Our goal is a mean nearest-neighbour distance of 2.1636 Å for BaTiO3 (cubic perovskite), within 0.0020 Å, and the setting we can change is the strain along [110] under uniaxial stress. We find it by running rigid-ion Morse calculations in LAMMPS. We cannot choose any setting we like here. The only ones we can run are -2.4, -1.6, -0.8 and 0 %.

We begin at -1.6 %. This first run gives 2.1516 Å. The value so far is too low. We know that stretching a crystal usually moves its atoms apart, so the next setting should lie on the side this points to. We try 0 %, which gives 2.1671 Å. The target lies between the results at -1.6 % and 0 %, so the next run is at -0.8 %, which lies between them. It gives 2.1593 Å. Here no available setting gives the target. The neighbouring settings -0.8 % and 0 % give results on either side of 2.1636 Å, yet both fall outside the tolerance. The nearest result comes from 0 %, which gives 2.1671 Å. If we draw a straight line between the two results, it meets the target at about -0.36 %.

To keep track of the steps, all runs are collected here in the order they were carried out.

| strain (%) | mean nearest-neighbour distance (Å) |
|---|---|
| -1.6 | 2.1516 |
| 0 | 2.1671 |
| -0.8 | 2.1593 |